A density of states near the Fermi level of 1.01 states/eV per atom, within 0.03 states/eV per atom, is the target. The 12 candidates are crystals that contain yttrium, and each is calculated individually with PBEsol in the unnamed plane-wave code.

The volume per atom of each candidate is known from earlier calculations. The following table lists these values.

```json
[
  {"candidate": "Y3Mg3Ag2Hg", "structure": "Amm2", "volume per atom (Å³)": 22.829},
  {"candidate": "Y3Mg2In", "structure": "P-3m1", "volume per atom (Å³)": 25.998},
  {"candidate": "Y3N2", "structure": "R-3m", "volume per atom (Å³)": 18.015},
  {"candidate": "YZn3C2", "structure": "P6/mmm", "volume per atom (Å³)": 12.572},
  {"candidate": "LaYFe2O6", "structure": "P-3m1", "volume per atom (Å³)": 13.009},
  {"candidate": "Y6Al2O", "structure": "Fm-3m", "volume per atom (Å³)": 23.468},
  {"candidate": "YNiBC", "structure": "P4/nmm", "volume per atom (Å³)": 11.767},
  {"candidate": "YAg2B2C", "structure": "I4/mmm", "volume per atom (Å³)": 13.352},
  {"candidate": "YCo2Si2", "structure": "I4/mmm", "volume per atom (Å³)": 14.209},
  {"candidate": "La3YN", "structure": "Pm-3m", "volume per atom (Å³)": 27.116},
  {"candidate": "Y3GaO", "structure": "Pm-3m", "volume per atom (Å³)": 20.011},
  {"candidate": "YPt2Ge2", "structure": "P4/nmm", "volume per atom (Å³)": 18.131}
]
```

Earlier results for crystals that contain yttrium show that those with a larger volume per atom mostly have a higher density of states near the Fermi level. This guides the choice of candidates.

Beginning with YZn3C2, the calculated density of states near the Fermi level is 0.40 states/eV per atom.

Since the result is too low, Y6Al2O is chosen next for its larger volume per atom of 23.468 Å³. It yields 0.77 states/eV per atom.

Being below the target, this calls for a candidate with a larger volume per atom. La3YN, at 27.116 Å³, gives 1.03 states/eV per atom.

This value is within the tolerance. The search thus ends after three runs with this crystal.